### A target effective electron mass among crystals of four elements

Using PBEsol in SIESTA, we calculate the effective electron mass of 11 crystals of four elements one at a time until one comes to 0.172 mₑ, within 0.010 mₑ. Note for reference: the atomic positions and cells were relaxed with HSE06 before these calculations were run. From earlier calculations, the candidates have these values of minimum direct gap:

| candidate | minimum direct gap (eV) |
|---|---|
| GaInCu2S4 (I-42m) | 0.399 |
| MgAg2SiTe4 (I-4) | 0.970 |
| ScTaPb2O6 (P2_1/c) | 2.517 |
| CdAg2SiTe4 (I-42m) | 0.301 |
| GaAg2BS4 (I-4) | 1.889 |
| Sc2In2P3F3 (C2) | 0.551 |
| InAg2BS4 (I-4) | 1.434 |
| MgZn2CdS4 (I-42m) | 2.096 |
| BaSnPbO4 (Cmc2_1) | 2.957 |
| ZnAg2SiTe4 (I-4) | 0.717 |
| Al4Sb2AsP (Cm) | 1.011 |

In earlier results for crystals of four elements, candidates with a larger minimum direct gap have mostly had a larger effective electron mass, which points the search in a useful direction.

The search begins with ScTaPb2O6, which gives 0.325 mₑ. The value exceeds the target, so we turn to a crystal with a smaller minimum direct gap. For InAg2BS4, at 1.434 eV, the result is 0.177 mₑ. This result is within the tolerance of the target value, so the search stops, having needed two runs.